We search 17 crystals that contain aluminium for a volume per atom of 13.1 Å³ within 0.7 Å³. The volume per atom of each candidate is calculated separately with r2SCAN+D3(BJ)-ATM in the unnamed code. The mean atomic mass is available for all candidates and appears in the following table.

```
candidate,structure,mean atomic mass (u)
Al4GaSbAs4,R3m,59.91
Al2Ga2InN5,Imm2,37.83
Al2GaIn2P5,R3m,50.82
TaNbAl2O8,Cm,37.98
HfAlCN,P3m1,57.87
GaAlSb2,P3m1,85.06
Sc4AlN5,C2/m,27.68
AlIn2N3,Cm,49.77
AlGa2InSb4,Amm2,96.04
Al2GaAs3,P3m1,58.08
AlCuTe2,Amm2,86.43
AlAgS2,I-42d,49.74
AlGaInP3,P3m1,50.74
Sc2AlGaO6,Cm,28.26
Y3AlO6,R3,38.97
Sr2TaAlO6,Fm-3m,47.92
AlInCdO4,R3m,45.46
```

For crystals that contain aluminium, earlier results link the mean atomic mass to the volume per atom. Those with a higher mean atomic mass mostly have a larger volume per atom. The search makes use of this trend.

Starting with Al2Ga2InN5, the result is 11.7 Å³.

Too low a result calls for a higher mean atomic mass. The candidate Y3AlO6, at 38.97 u, gives 12.5 Å³.

The result agrees with the target of 13.1 Å³ within the tolerance. This crystal is the one looked for.